**Volume per atom of NiPdPt2Si4 (Pm) as a function of biaxial strain in the (010) plane**

For NiPdPt2Si4 (Pm), the biaxial strain in the (010) plane is varied until the volume per atom is within 0.010 Å³ of 14.409 Å³. All runs use PET-OMat-S in UPET. The data set contains runs at -1.5, -1, -0.5 and 0 % and at no other settings.

A first calculation at -0.5 % gives 14.432 Å³. The current value is too high. Since stretching a crystal usually gives it more volume, the next setting is -1.5 %, which gives 14.329 Å³.

The target lies between the results at -1.5 % and -0.5 %. The next run, at -1 %, gives 14.381 Å³. No setting reaches the target. -1 % and -0.5 % are neighbouring settings whose results bracket 14.409 Å³, but neither lies within the tolerance. The closest is -0.5 %, with 14.432 Å³. Linear interpolation between the two results reaches 14.409 Å³ at about -0.73 %.